Which of 10 point defects in crystals that contain aluminium has a maximum gap near the Fermi level of 2.870 eV, within 0.100 eV? Candidates are calculated one by one, using PBEsol in the unnamed code.

For each candidate, the distance to the site's neighbours from previous calculations is tabulated below.

| candidate | crystal structure | defect | mean distance to neighbours (Å) |
|---|---|---|---|
| GaAl3N4 | Pm | Cd-doped, cell of 32 atoms | 2.170 |
| LaYAl2O6 | R32 | Si-doped, cell of 40 atoms | 1.798 |
| Sc3AlInN5 | Cm | O-doped, cell of 30 atoms | 2.273 |
| Al4SnO8 | C2/m | Cl-doped, cell of 39 atoms | 2.432 |
| AlAgTe2 | I-42d | Hg-doped, cell of 32 atoms | 2.790 |
| AlAgO2 | Pna2_1 | Pb-doped, cell of 32 atoms | 2.162 |
| YAlO3 | R32 | 16.7% N | 2.094 |
| Al5GaAs3P3 | P3m1 | Pb-doped, cell of 48 atoms | 2.646 |
| AlIn5As2P4 | Cm | Ge-doped, cell of 36 atoms | 2.552 |
| ScAl2N3 | P6_3mc | Fe-doped, cell of 36 atoms | 1.927 |

Past results for point defects in crystals that contain aluminium suggest that a larger distance to the site's neighbours mostly means a smaller maximum gap near the Fermi level, and this is used to guide the search.

We began with Pb-doped Al5GaAs3P3, which gives 0.443 eV. Next comes YAlO3 with 16.7% N, chosen for its smaller distance to the site's neighbours of 2.094 Å because the last result was too low, and it yields 2.810 eV. The result lies within tolerance of the target of 2.870 eV, so the search closes with this crystal.